To find the biaxial strain in the (0001) plane that brings the density of Cu4Pt (R-3m) to 11.650 g/cm³ within 0.008 g/cm³, runs with MEAM in LAMMPS 22 Jul 2025 are made at several settings. Runs could be performed at 0, +0.5, +1 and +1.5 % and at no other settings.

Starting at 0 %, the value obtained is 11.704 g/cm³. The value so far was too high. Since stretching a crystal usually lowers its density, the next run moved to +0.5 %, which gave 11.652 g/cm³. That result is within the tolerance, and no further runs were needed.